# Films with (110) faces: locating a target ionisation energy

Exercise: which of 14 films with (110) faces has an ionisation energy of 5.032 eV, within 0.080 eV? The ionisation energy is calculated one candidate at a time with HSE06 in VASP 6.6.1.

For each candidate, the band gap from earlier calculations is:

```json
[
  {"candidate": "YTaO4(110)", "crystal structure": "C2/c", "film": "14.2 Å", "band gap (eV)": 5.195},
  {"candidate": "ScTaO4(110)", "crystal structure": "P2/c", "film": "11.0 Å", "band gap (eV)": 4.880},
  {"candidate": "HfO2(110)", "crystal structure": "P2_1/c", "film": "10.8 Å", "band gap (eV)": 5.277},
  {"candidate": "ZnBeTe2(110)", "crystal structure": "I-42d", "film": "4.1 Å", "band gap (eV)": 3.494},
  {"candidate": "MgZnTe2(110)", "crystal structure": "I-42d", "film": "20.0 Å", "band gap (eV)": 2.838},
  {"candidate": "SnS2(110)", "crystal structure": "I-42d", "film": "8.1 Å", "band gap (eV)": 2.788},
  {"candidate": "ZnMoO4(110)", "crystal structure": "P2/c", "film": "10.8 Å", "band gap (eV)": 3.936},
  {"candidate": "ZrO2(110)", "crystal structure": "P2_1/c", "film": "7.3 Å", "band gap (eV)": 5.434},
  {"candidate": "SiN2(110)", "crystal structure": "Pa-3", "film": "9.4 Å", "band gap (eV)": 1.926},
  {"candidate": "HgZnTe2(110)", "crystal structure": "I-42d", "film": "13.4 Å", "band gap (eV)": 1.599},
  {"candidate": "TaNO(110)", "crystal structure": "P2_1/c", "film": "7.0 Å", "band gap (eV)": 2.921},
  {"candidate": "LaNbO4(110)", "crystal structure": "C2/c", "film": "14.6 Å", "band gap (eV)": 5.314},
  {"candidate": "GaAlSb2(110)", "crystal structure": "I-42d", "film": "13.0 Å", "band gap (eV)": 1.187},
  {"candidate": "TlCl(110)", "crystal structure": "rock salt", "film": "11.2 Å", "band gap (eV)": 3.015}
]
```

The choice is guided by a trend seen in earlier results for films with (110) faces: a larger band gap mostly comes with a higher ionisation energy.

1. The first candidate is YTaO4(110). Its ionisation energy comes out as 6.268 eV.
2. This result is too high. A crystal with a smaller band gap is tried next. That is ZnBeTe2(110), with a band gap of 3.494 eV. It gives 6.106 eV.
3. The value exceeds the target, so the choice moves to a smaller band gap. SiN2(110) (1.926 eV) gives 6.334 eV.
4. The rule of thumb fails for SiN2(110): its result is further from the target. The band gap does not account for everything, so the search goes on. Since the value is too high, the next choice is GaAlSb2(110), whose band gap is smaller at 1.187 eV. The result is 5.030 eV.

This crystal is the one sought, and the search ends.